Searching single layers for a target ionisation energy

This page records a search among 11 single layers for an ionisation energy of 6.1 eV, with a tolerance of 0.1 eV. Each candidate is calculated in turn with rSCAN in GPAW. Earlier calculations give the following band gaps for the candidates.

| candidate | band gap (eV) |
|---|---|
| CdCl2 | 4.6 |
| AlBP2 | 1.9 |
| ZnCdCl4 | 4.8 |
| PbSe | 1.6 |
| PbI2 | 2.9 |
| GaSe | 2.4 |
| CaI2 | 4.4 |
| MoSe2 | 1.5 |
| MgI2 | 4.3 |
| GaS | 2.8 |
| GaTe | 1.8 |

Previous results for single layers point to a trend: a larger band gap mostly comes with a higher ionisation energy. The search follows this trend. We start with CaI2, which gives 7.1 eV. This is above the target, so we move to a crystal with a smaller band gap, namely PbI2 (2.9 eV), which gives 6.7 eV. The result is too high. Choosing a smaller band gap, we take GaSe, whose band gap is 2.4 eV, and get 6.1 eV. This is the crystal we were looking for, so the search ends here.